## Finding a crystal with a wanted volume per atom among crystals that contain gallium

We searched 13 crystals that contain gallium for a volume per atom of 23.7 Å³ within 0.8 Å³, calculating one candidate at a time with PET-OMat-S in UPET 0.3.1. Candidates and their mean atomic mass, known beforehand:

```
candidate,structure,mean atomic mass (u)
YMgGaSnN4,Pm,44.7
YGaN2,P-3m1,46.7
YAl3Ga3InN8,Pm,37.9
Ga5InSb5As,Pmm2,95.6
Ti3GaN4,Pm-3m,33.7
MgCr4Ga,P4/nmm,50.3
Ga2SbAs,P3m1,84.0
Sr3GaN3,P6_3/m,53.5
Al2GaB2N5,R3m,21.5
Al6Ga,C2/m,33.1
Ga2HgS4,I-4,66.9
Al2Ga2Sb3P,Cmm2,73.7
GaInAg2Te4,Ama2,113.8
```

Among crystals that contain gallium, a higher mean atomic mass has mostly gone with a larger volume per atom in earlier results. The choice follows this.

The search begins with Ti3GaN4, at 9.8 Å³. Too low. Next is Ga2SbAs, with the higher mean atomic mass of 84.0 u, giving 26.9 Å³. A straight line through the last two results puts the target at a mean atomic mass of about 74.6 u. Closest among those left is Al2Ga2Sb3P (73.7 u), which gives 27.6 Å³. The result for Al2Ga2Sb3P went against the expected trend, so factors besides the mean atomic mass matter. The search goes on. Since the value is too high, we pick Ga2HgS4 with its lower mean atomic mass (66.9 u) and obtain 23.7 Å³. This lies close enough to the target of 23.7 Å³, which makes this crystal the answer.